Search over biaxial strain in the (0001) plane for Zr2HfPb3O9 (P3m1). Target volume per atom: 14.7 Å³ within 0.1 Å³. Each run is an LAK calculation in VASP. Calculations can be done for -1.5, 0, +1.5 and +3 % and for no other settings.

Starting point: +3 %. Result: 15.5 Å³. Current value: too high. Since stretching a crystal usually gives it more volume, the search moves toward +1.5 %. The run at +1.5 % gives 15.3 Å³. The change was in the right direction. A further step to 0 % gives 15.0 Å³. By a straight line through the last two results, the target lies near -1.5 %. -1.5 % is the closest setting available. It yields 14.7 Å³. The target was 14.7 Å³. This result is within the tolerance. No further runs are needed.